For MgSnAs2 (R3m), the strain along [0001] under uniaxial stress is varied until the uniaxial stress comes to 0.674 GPa within 0.100 GPa, with each run calculated by MACE-MPA-0 in MACE. The available settings are -3, -1.5, +1.5 and +3 %, and runs at settings in between are not possible.

The search begins at +3 %, which gives 1.342 GPa.

The value so far is too high. Because more stretching needs more tensile stress, the next run uses +1.5 %, which gives 0.673 GPa.

That is close enough to 0.674 GPa, and the search stops after two runs.